A screen of crystals of three elements by minimum direct gap

Which of 9 crystals of three elements has a minimum direct gap of 0.46 eV, within 0.02 eV? This is answered by calculating the minimum direct gap of one candidate at a time, with rSCAN in GPAW. Before these calculations, all structures were relaxed with a different method, rev-vdW-DF2.

Below, the candidates are listed with their mean atomic mass, which did not need to be calculated for the search.

| candidate | structure | mean atomic mass (u) |
|---|---|---|
| Ga2PBr | R3m | 62.58 |
| Hf4Se7S | P3m1 | 108.23 |
| LiSbO2 | P4mm | 40.17 |
| Zn2GeSe3 | P3m1 | 73.38 |
| WMoSe4 | P-6m2 | 99.28 |
| MoTeSe | P-3m1 | 100.84 |
| Pb2SeS | P4/mmm | 131.36 |
| Ge3I4Br2 | P-3m1 | 98.37 |
| W3MoSe8 | P-6m2 | 106.60 |

Within crystals of three elements, previous results show an opposite trend between the two properties: as the mean atomic mass increases, the minimum direct gap mostly decreases. The next candidate is chosen with this in mind.

1. First, LiSbO2 is calculated. Its minimum direct gap is 1.98 eV.
2. The last result is too high, so a crystal with a higher mean atomic mass is next: Hf4Se7S, whose mean atomic mass is 108.23 u. It gives 1.51 eV.
3. That is above the target. The next candidate therefore has a higher mean atomic mass: Pb2SeS, at 131.36 u, which gives 0.47 eV.

It matches the target of 0.46 eV, so the search ends here.